The question is at which shear strain between [010] and [001] the band gap of NaLaZr2O6 (Imm2) reaches 3.64 eV, within 0.01 eV. I answered it with PBE calculations in Quantum ESPRESSO. Only the following settings are available for the runs: 0, +1.8, +3.6 and +5.4 %.

At +1.8 % the result is 3.76 eV. Too high, but a single run doesn't show the trend. A second run at +3.6 % gives 3.71 eV. Drawing a straight line through the last two points puts the target near +6.1 %. The closest setting I can use is +5.4 %, and it gives 3.64 eV. That is within the tolerance, so the search stops here.